# Finding a specified Debye temperature among crystals that contain hafnium

Which of 15 crystals that contain hafnium has a Debye temperature of 547.76 K, within 20.00 K? We answer this by calculating one candidate at a time with LDA in SIESTA. We already know the mean atomic mass of all candidates, as listed here.

| candidate | mean atomic mass (u) |
|---|---|
| HfPtGe (half-Heusler) | 149 |
| SrHfO3 (cubic perovskite) | 63 |
| Sc3Hf (P-6m2) | 78 |
| HfTaGe2 (P4/mmm) | 126 |
| HfN (wurtzite) | 96 |
| HfZn3 (Cu3Au type) | 94 |
| HfN (NiAs type) | 96 |
| HfTiC2 (P4/mmm) | 63 |
| Mg4HfSiO8 (F-43m) | 31 |
| HfS (WC type) | 105 |
| HfRu (CsCl type) | 140 |
| HfGeO4 (Cmmm) | 53 |
| HfTi3N4 (Pm-3m) | 47 |
| HfTaSi2 (P4/mmm) | 104 |
| HfTiB2 (P2_1/m) | 62 |

Previous results for crystals that contain hafnium suggest a rule we can use here: a higher mean atomic mass mostly comes with a lower Debye temperature. We pick candidates accordingly.

Run 1: Mg4HfSiO8, which gives 603.77 K.

Too high. The next candidate should have a higher mean atomic mass, so we take HfTi3N4, whose mean atomic mass is 47 u. Result: 768.51 K.

Contrary to the rule of thumb, HfTi3N4 took us further from the target. The mean atomic mass evidently does not decide everything, and the search goes on. Since we are above the target, we move to a higher mean atomic mass. HfZn3, at 94 u, gives 327.01 K.

The result is below the target. We therefore choose a candidate with a lower mean atomic mass, namely HfGeO4 (53 u), and obtain 564.12 K.

This value matches the target of 547.76 K, so the crystal is the one sought, and we stop here.